### Crystals of space group P31m: search by band gap

Among 12 crystals of space group P31m, a crystal is sought whose band gap is 1.7 eV ± 0.1 eV. Candidates are calculated one by one with GLLB-SC in GPAW 26.7.0. Crystal structures were relaxed beforehand with PBE. The following table gives the known mean atomic mass of all candidates.

| candidate | mean atomic mass (u) |
|---|---|
| Zn3Cd3TeSe3S2 | 80.2 |
| ScAl2Ga3N6 | 32.7 |
| MgZn5O6 | 37.3 |
| GaIn5P6 | 69.1 |
| Al5InSb6 | 81.7 |
| Al2In3BN6 | 41.1 |
| Mg3Cd3Te2SeS3 | 70.0 |
| Ga5InAs3P3 | 65.1 |
| Ge6Sn3Te3SeS5 | 78.6 |
| Zn3Hg3TeSe3S2 | 102.2 |
| Si5SnC6 | 27.6 |
| Zn3Pb3TeSe3S2 | 103.9 |

Rule from earlier results, limited to crystals of space group P31m: a higher mean atomic mass mostly goes with a smaller band gap. This rule guides the choice.

Al5InSb6 is calculated first. Its band gap is 1.5 eV. Since the value lies below the target, Zn3Cd3TeSe3S2 is chosen for its lower mean atomic mass of 80.2 u. It yields 1.7 eV. The tolerance is met, and this crystal is the one looked for. The search took two runs.